The task is to find the pressure at which TiAl3 (I4/mmm) has a density of 3.46 g/cm³. A deviation of 0.01 g/cm³ is allowed. Each run is a calculation with r2SCAN, done in VASP. The allowed settings are 0, 1.5, 3 and 6 GPa. We cannot run a calculation at any other setting.

Start with 0 GPa. The calculation returns 3.42 g/cm³. We have a value that is too low. It is known that pressure raises the density. This points to 3 GPa as the next setting. That run gives 3.51 g/cm³. By a linear estimate, the target is reached at about 1.3 GPa. We take 1.5 GPa, the nearest setting. The run gives 3.47 g/cm³. The result lies within the tolerance. We are done after three runs.